Search over biaxial strain in the (0001) plane for a target volume per atom in ZrTiN2 (P-6m2)

At which biaxial strain in the (0001) plane does the volume per atom of ZrTiN2 (P-6m2) come to 10.27 Å³, within 0.02 Å³? The question was answered with LDA calculations carried out in CP2K 2026.2. Runs are available at -1.5, -0.75, 0, +0.75 and +1.5 % and at no other settings, which means the setting in question can only be one of these.

The first run, at 0 %, gives 10.32 Å³. It is known that stretching a crystal usually gives it more volume. With the current value too high, this pointed the search toward -0.75 %, and the run there gave 10.20 Å³. The search ended without a setting inside the tolerance. Between the neighbouring settings -0.75 % and 0 %, the results bracket 10.27 Å³, yet both miss it by too much. The closest is 0 % with 10.32 Å³, while linear interpolation places the target near -0.31 %.